Find which of 13 crystals of space group Fm-3m that contain chlorine has a maximum zone-centre phonon frequency without LO shift within 3 cm⁻¹ of 252 cm⁻¹. Each candidate is calculated in turn, using PBE in VASP. From earlier calculations, the mean nearest-neighbour distances of the candidates are as follows.

| candidate | mean nearest-neighbour distance (Å) |
|---|---|
| Cs2AgSbCl6 | 2.9117 |
| Rb2HfCl6 | 2.7323 |
| Cs2PtCl6 | 2.6616 |
| Na2TiCl6 | 2.5897 |
| YTl2AuCl6 | 2.8671 |
| Rb2TiCl6 | 2.6423 |
| Cs2NaLuCl6 | 2.8674 |
| Cs2PbCl6 | 2.8531 |
| K2TiCl6 | 2.6218 |
| Cs2TiCl6 | 2.6728 |
| Cs2PdCl6 | 2.6576 |
| Cs2LiLaCl6 | 2.8932 |
| Cs2LiLuCl6 | 2.8269 |

For crystals of space group Fm-3m that contain chlorine, earlier results show the maximum zone-centre phonon frequency without LO shift is mostly lower where the mean nearest-neighbour distance is larger. That points the way.

First, Na2TiCl6: 328 cm⁻¹. The value is too high. Moving to a larger mean nearest-neighbour distance, Cs2LiLaCl6 (2.8932 Å) gives 260 cm⁻¹. The result is too high, so a crystal with a larger mean nearest-neighbour distance comes next: Cs2AgSbCl6, with a mean nearest-neighbour distance of 2.9117 Å. It gives 250 cm⁻¹. The result agrees with the target of 252 cm⁻¹ within the tolerance, so this is the crystal sought.